### ZnCd3S4 (Cm): volume per atom controlled by share of Zn replaced by Hg

We look for the share of Zn replaced by Hg that brings the volume per atom of ZnCd3S4 (Cm) to 25.31 Å³, within 0.10 Å³, using r2SCAN calculations in VASP. Runs are possible only at the following settings: 0, 33.3, 66.7 and 100 %.

First run: 0 %, giving 23.89 Å³.

Since the first run sat at one end of the range and came out too low, only the settings on the opposite side are left. 66.7 % is next and gives 25.03 Å³.

Right direction, too short a step. Going further, to 100 %, gives 25.65 Å³.

No setting meets the target. 66.7 % and 100 % are neighbours whose results bracket 25.31 Å³, but neither lies within the tolerance. The closer is 66.7 %, with 25.03 Å³. A straight line between the two reaches 25.31 Å³ at about 82 %.

Summary of all runs, in chronological order:

```
share replaced (%),volume per atom (Å³)
0,23.89
66.7,25.03
100,25.65
```